Problem: find one of 8 crystals of space group Pm-3n with a density of 7.19 g/cm³, allowing 0.30 g/cm³. Calculations use TPSS in VASP, one candidate at a time.

For all candidates, the mean atomic mass is available beforehand:

```
candidate	mean atomic mass (u)
TaMo3	117.2
Nb3Pt	118.4
PtW3	186.7
Nb3In	98.4
Nb3Sb	100.1
Hf3Pt	182.6
Nb3Al	76.4
TaNb3	114.9
```

Among crystals of space group Pm-3n, a higher mean atomic mass mostly goes with a higher density, according to earlier results. The search uses this rule. A first calculation, for Nb3In, yields a density of 8.71 g/cm³. This result is too high. A crystal with a lower mean atomic mass is tried next. That is Nb3Al, with a mean atomic mass of 76.4 u. It gives 7.33 g/cm³. The condition is satisfied, and the search is complete after two runs.